## Finding the biaxial strain in the (0001) plane that gives ZnSnN2 (R3m) a target strain normal to the plane

At which biaxial strain in the (0001) plane does the strain normal to the plane of ZnSnN2 (R3m) reach 1.280 %, within 0.100 %? Calculations with r2SCAN+rVV10 in VASP 6.6.1 answer this. Keep in mind that the crystal can be computed at -2, -1, +1 and +2 % only.

The first run, at +2 %, gives −1.283 %. It is known that a crystal that is stretched in a plane usually gets thinner across it. Since the value so far is too low, this points the search toward +1 %, and that setting gives −0.653 %.

A straight line through the last two runs reaches the target at about −2.1 %. The nearest available setting is −2 %, which gives 1.319 %. Since this value lies within the tolerance, no further run is needed.

For reference, all runs from this solution are collected here in the order they were carried out.

```
strain (%)  normal strain (%)
2                      −1.283
1                      −0.653
−2                      1.319
```